Screening crystals of space group Cmc2_1 that contain oxygen by volume per atom

The aim is to find, among 8 crystals of space group Cmc2_1 that contain oxygen, one whose volume per atom comes to 14.097 Å³, within 0.070 Å³. I ran MACE-MPA-0 in MACE for one candidate at a time.

I already had the mean atomic mass of each candidate. The list follows.

| candidate | mean atomic mass (u) |
|---|---|
| Li2PbO3 | 45 |
| Mg2ZnO3 | 27 |
| Al4CO4 | 20 |
| Li2GeO3 | 22 |
| LaTaO4 | 64 |
| MgZn3O4 | 36 |
| Li2SiO3 | 15 |
| Li2SnO3 | 30 |

Among crystals of space group Cmc2_1 that contain oxygen, the earlier calculations mostly pair a higher mean atomic mass with a larger volume per atom. I applied this rule only to crystals of space group Cmc2_1 that contain oxygen when choosing the next candidate.

The first candidate was Li2GeO3. Its volume per atom came out as 11.129 Å³. The result was below the target, so the next run was LaTaO4, with its higher mean atomic mass of 64 u. It gave 14.068 Å³. The value is close enough to 14.097 Å³, so this crystal is the one I wanted, found after two runs.